Finding the biaxial strain in its plane that gives CdBr2 (single layer) the wanted film height

Goal: find the biaxial strain in its plane at which the film height of CdBr2 (single layer) is 3.104 Å, give or take 0.004 Å. The calculations are done with PET-OMat-S in UPET. Only a fixed set of settings is available for runs, namely -0.75, 0, +0.75 and +1.5 %.

Starting at 0 %, we get 3.134 Å. The value is too high, but one run does not show the direction. We try -0.75 % next and get 3.163 Å. From a straight line through the last two points, the target should be at roughly +0.78 %. At +0.75 %, the nearest setting, we get 3.104 Å. This is close enough to the target of 3.104 Å, which ends the search after three runs.

Every run from the steps above, in order:

```
strain (%)	height (Å)
0	3.134
-0.75	3.163
0.75	3.104
```